The volume per atom of crystals that contain molybdenum and the search for a target value

The question is which of 11 crystals that contain molybdenum reaches a volume per atom of 16.6 Å³, to within 0.2 Å³. Each candidate is calculated in turn using r2SCAN in VASP 6.6.1. For every candidate, the mean atomic mass is known beforehand, as shown below.

<table>
<tr><th>candidate</th><th>mean atomic mass (u)</th></tr>
<tr><td>ZrNb3Mo2C3 (P3m1)</td><td>66.43</td></tr>
<tr><td>ZrW2MoN4 (P3m1)</td><td>76.36</td></tr>
<tr><td>NbRuMoC (P-6m2)</td><td>75.48</td></tr>
<tr><td>MoSb (NiAs type)</td><td>108.86</td></tr>
<tr><td>Zr2HfMoN4 (Cm)</td><td>64.11</td></tr>
<tr><td>WMoS2O2 (Cmmm)</td><td>62.65</td></tr>
<tr><td>TiTa2Nb2MoN6 (P-6)</td><td>64.63</td></tr>
<tr><td>Ta2Mo2Si7Ge (Imm2)</td><td>68.59</td></tr>
<tr><td>Nb3Mo4 (C2/m)</td><td>94.65</td></tr>
<tr><td>MoSi2 (P6_222)</td><td>50.71</td></tr>
<tr><td>MoGe2 (I4/mmm)</td><td>80.40</td></tr>
</table>

The choice was guided by earlier results for crystals that contain molybdenum, among which those with a higher mean atomic mass mostly also have a larger volume per atom.

1. The first calculation, for MoSi2, gives 13.3 Å³.
2. Too low, so a crystal with a higher mean atomic mass is tried: Ta2Mo2Si7Ge, at 68.59 u, which gives 14.2 Å³.
3. This is too low, so a crystal with a higher mean atomic mass is next: MoGe2, whose mean atomic mass is 80.40 u. It gives 15.0 Å³.
4. A straight line through the last two results puts the target at a mean atomic mass of about 104.02 u. Of the remaining candidates, MoSb comes nearest (108.86 u), and it gives 21.4 Å³.
5. The result is above the target, so we choose a crystal with a lower mean atomic mass, namely Nb3Mo4 (94.65 u). It gives 16.6 Å³.

This is within the tolerance, and the search ended after five runs with this crystal.